## Going through crystals that contain antimony for one with the wanted minimum direct gap

Task: among 11 crystals that contain antimony, find one with a minimum direct gap of 1.23 eV to within 0.04 eV. Candidates are calculated one after another with rev-vdW-DF2 in VASP 6.6.1.

Below is the volume per atom per candidate, as found in earlier calculations.

| candidate | structure | volume per atom (Å³) |
|---|---|---|
| BiSb3Te3S3 | Cm | 29.07 |
| Sb2TeSe2 | R-3m | 28.83 |
| Bi3SbTeSe3S2 | Cm | 28.47 |
| Sb2S3 | R-3m | 24.28 |
| ScPdSb | half-Heusler | 21.23 |
| MnSbS3 | C2/m | 20.93 |
| NbSn2SbO6 | Pmm2 | 15.96 |
| Ge2BiSb3S8 | R3m | 23.50 |
| Ge2BiSb3S8 | Cm | 23.55 |
| Sb2O3 | Pmmn | 16.98 |
| BSbN2 | P-3m1 | 14.05 |

For crystals that contain antimony, past results show volume per atom and minimum direct gap mostly moving in opposite directions: a larger volume per atom, a smaller minimum direct gap. That steers the search.

Run 1 is Ge2BiSb3S8 (Cm), and the minimum direct gap comes out as 0.23 eV.

Below target. Next is NbSn2SbO6, with a smaller volume per atom (15.96 Å³). Result: 1.22 eV.

That matches 1.23 eV within the tolerance, so this is our crystal.